Here is a search problem. For Ca2In (Pnma), at which biaxial strain in the (001) plane does the volume per atom come to 32.21 Å³ within 0.09 Å³? The runs use PBEsol in CP2K. Only the settings -2, -1, 0, +1 and +2 % are open to us, so we work with these.

At −1 %, the first calculation gives 30.78 Å³. The current value is too low, and stretching a crystal usually gives it more volume. Both together point to +1 % as the next setting. Running it gives 31.69 Å³. Drawing a straight line through the last two points, we expect the target near +2.1 %. We run the closest setting, +2 %, and get 32.15 Å³. The run at +2 % gives 32.15 Å³, which meets the target of 32.21 Å³. In all, the search needed three runs.